### Worked problem: a target density among crystals of two elements

Problem: which of 8 crystals of two elements has a density of 4.79 g/cm³, within 0.20 g/cm³? The density is calculated with BLYP in VASP, one candidate at a time. Each candidate's mean atomic mass is listed here:

| candidate | structure | mean atomic mass (u) |
|---|---|---|
| NaI | rock salt | 74.9 |
| MgTe | wurtzite | 76.0 |
| CuPt | P4/nmm | 129.3 |
| BiTe | rock salt | 168.3 |
| MgTe2 | P4/mmm | 93.2 |
| SiO2 | I4/mmm | 20.0 |
| NbCu | rock salt | 78.2 |
| Ni3Si | Cu3Au type | 51.0 |

Earlier results for crystals of two elements show that those with a higher mean atomic mass mostly have a higher density. This guides the choice of the next candidate.

Candidate one, MgTe, has a density of 3.52 g/cm³. That is too low, so a crystal with a higher mean atomic mass comes next: MgTe2, with a mean atomic mass of 93.2 u. It gives 4.73 g/cm³. The search therefore ends here, after two runs, with the crystal that reaches 4.79 g/cm³.